**Finding the strain along [1-100] under uniaxial stress that gives Al2Tl2Se3S (P3m1) a chosen band gap**

The aim is a band gap of 1.34 eV for Al2Tl2Se3S (P3m1), within 0.01 eV, and the setting to vary is the strain along [1-100] under uniaxial stress. Each run is an HSE06 calculation in PySCF 2.15.1. Before these calculations, the structures had been relaxed with another method, namely PBE+D3(BJ). The runs I have available cover -2.4, -1.6, -0.8 and 0 % and nothing in between.

I begin at 0 %, which gives 1.36 eV. My first run used a setting at one end of the range, and the value came out too high. That leaves settings on one side only, so I try -1.6 % next, which gives 1.32 eV.

If the value changed linearly, the target would be reached at about -0.80 %. The closest available setting is -0.8 %. It gives 1.34 eV. That is within the tolerance, so I stop here.